Among 11 crystals with the spinel structure, we look for one with a lattice parameter a of 11.548 Å within 0.100 Å. PET-OMat-S calculations in UPET handle one candidate after the other.

We already know the mean atomic mass of every candidate, as the following table shows.

```
candidate  mean atomic mass (u)
MgRh2O4                      42
Al2CdS4                      42
Ga2FeO4                      37
Cr2AgTe4                    103
Co2PdS4                      50
Y2MgS4                       47
ZnCo2S4                      44
MnNi2O4                      34
Lu2MgSe4                     99
Ga2CdS4                      54
In2CdS4                      67
```

This trend holds for crystals with the spinel structure in earlier results: as the mean atomic mass gets higher, the lattice parameter a mostly gets larger. It guides which candidate comes next.

For MnNi2O4, the first candidate, the calculation yields 8.393 Å. Too low, so we choose Lu2MgSe4, whose mean atomic mass is higher at 99 u. Its result is 11.520 Å. That matches the target of 11.548 Å within the tolerance, and the search ends after two runs.